## Looking through point defects in crystals that contain calcium for a target defect formation energy

This search goes through 8 point defects in crystals that contain calcium, calculating one defect formation energy at a time with PET-OMat-S+D3(BJ) in UPET 0.3.1, until one comes within 0.500 eV of 4.353 eV. The maximum shift of a host atom of each candidate is known from earlier calculations and is listed below.

```
candidate    crystal structure                                                                      defect  max. shift of a host atom (Å)
CaC2                    I4/mmm                                                 C vacancy, cell of 47 atoms                           0.43
CaHfO2F2                   R3m                                                Hf vacancy, cell of 23 atoms                           0.49
CaF2                  fluorite                                                Ca vacancy, cell of 23 atoms                           0.14
Ca2Ge                   I4/mmm  Ge interstitial, +1.5% biaxial strain in the (001) plane, cell of 25 atoms                           0.06
Sr4CaCl10                 Immm                                           Ca interstitial, cell of 31 atoms                           0.16
ThCa2HfBr12               Pmm2                                  Br vacancy (site 8 of 8), cell of 31 atoms                           0.70
SrCa3Hg2Sn2              P-4m2                                         Ca-on-Hg antisite, cell of 32 atoms                           0.18
CaS                       R-3m        S vacancy, +1.2% biaxial strain in the (111) plane, cell of 31 atoms                           0.02
```

We can narrow the search with a trend seen in earlier results for point defects in crystals that contain calcium: those with a larger maximum shift of a host atom mostly also have a higher defect formation energy.

The search starts with the Hf vacancy in CaHfO2F2, which gives 15.551 eV.

Too high. The next choice is the S vacancy in CaS, with a smaller maximum shift of a host atom of 0.02 Å, and it yields 0.582 eV.

From a linear estimate, a maximum shift of a host atom of about 0.14 Å should hit the target. Of the remaining crystals, the Ca vacancy in CaF2 is closest at 0.14 Å, and its result is 13.913 eV.

The linear estimate from the last two results is a maximum shift of a host atom of about 0.05 Å. The closest remaining candidate is the Ge interstitial in Ca2Ge, with 0.06 Å, and it yields 1.773 eV.

After four runs, the search ends without a match. From the results so far and the rule that guided the search, the crystal we are looking for should have a maximum shift of a host atom between 0.06 Å and 0.14 Å. However, none of the untried candidates falls in that range. The closest result was that of the Ge interstitial in Ca2Ge, at 1.773 eV.